I want to find the share of Hf replaced by Nb at which HfB2 (P6/mmm) has a volume per atom of 9.491 Å³, within 0.030 Å³. For this, I run PBEsol calculations in VASP. The protocol allows runs at 0, 25, 50, 75 and 100 % and at no other settings.

I start at 50 %. The result is 9.394 Å³. The result falls short of the target. To see which way to move, I make a second run at 25 %, which gives 9.559 Å³. I stop here with no setting inside the tolerance. The results for the adjacent settings 25 % and 50 % lie on either side of 9.491 Å³. Of these, 25 % comes closer, at 9.559 Å³. Interpolating linearly between them, I would expect the target at about 35 %.